Which pressure gives Zn5Se2S3 (R3m) a lattice parameter a of 3.828 Å, to within 0.003 Å? Calculations with PET-OMAD-S in UPET 0.3.1 are used to find out. Consider only 0, 1, 2 and 3 GPa, since runs at any other setting are not possible here.

At 0 GPa, the calculation yields 3.862 Å.

The current result is too high. It is known that pressure usually shortens the lattice parameters. The search therefore moves to 2 GPa, which gives 3.827 Å.

This meets the target of 3.828 Å within the tolerance. The search ends after two runs.